Using PBE in CP2K, I searched for the share of Te replaced by Se that brings the mean nearest-neighbour distance of GeSnSb2Te5 (Cm) to 2.743 Å, within 0.010 Å. The available settings are 0, 40, 60, 80 and 100 %. No runs are possible between or beyond these values.

I began with a run at 100 % and got 2.700 Å. Starting from the extreme setting gave a result below the target, so there was only one direction left to go. I moved to 80 %, and the result was 2.719 Å. The last two runs put the target at about 55 % on a straight line. At 60 %, the nearest available setting, I got 2.746 Å. With 2.746 Å at 60 %, the target of 2.743 Å is met. The search took three runs.